The target is a volume per atom of 10.536 Å³ for Hf3Ti4N7 (R-3m), with a tolerance of 0.010 Å³. The setting varied is biaxial strain in the (0001) plane, and each point is calculated with PET-MAD-S 1.6 in UPET 0.3.1. No settings other than -0.8, 0, +0.8 and +1.6 % can be run.

Starting from 0 % gives 10.444 Å³.

Because stretching a crystal usually gives it more volume, a value that is too low points to +1.6 % as the next setting. That run gives 10.632 Å³.

The last two runs, joined by a straight line, point to about +0.78 %. At +0.8 %, the nearest setting available, the result is 10.537 Å³.

That matches the target of 10.536 Å³ within the tolerance, and the search stops here.